Identifying, among crystals that contain tin, a crystal with a given band gap

Which of 15 crystals that contain tin comes to a band gap of 2.340 eV, within 0.100 eV, was determined through successive r2SCAN calculations in the unnamed plane-wave code, one candidate per run.

The following table lists the candidates with their previously known mean atomic masses.

| candidate | mean atomic mass (u) |
|---|---|
| Si3SnO8 (P2) | 27.6 |
| SnC3O8 (C2) | 23.6 |
| SiSnAs2 (I-42d) | 74.2 |
| SiGe2SnO8 (Cmmm) | 35.0 |
| SnC7 (R3) | 25.3 |
| La3SnO (Pm-3m) | 110.3 |
| MnNi2Sn (Heusler) | 72.8 |
| GeSn2TeSe3 (P1) | 96.4 |
| Ca2TiSnO6 (P4/mmm) | 34.3 |
| Ge3SnSe4 (Pm-3m) | 81.6 |
| HfSi2SnO8 (Imm2) | 40.1 |
| SnGeSiC (P3m1) | 57.9 |
| SnP3 (R-3m) | 52.9 |
| Cd3Cu2Sn3O8 (C2) | 59.3 |
| SiGe4SnN8 (R3m) | 39.2 |

The choice was guided by earlier results for crystals that contain tin, in which a higher mean atomic mass usually accompanied a smaller band gap. The initial candidate, SnP3, has a calculated band gap of 0.000 eV. As the value is below the target, SnC3O8 is chosen next for its lower mean atomic mass of 23.6 u, and it gives 3.674 eV. A straight line through the last two results puts the target at a mean atomic mass of about 34.2 u. Of the remaining candidates, Ca2TiSnO6 comes closest with 34.3 u, and it gives 2.303 eV. Its result meets the target of 2.340 eV within the tolerance, which identifies it as the crystal sought.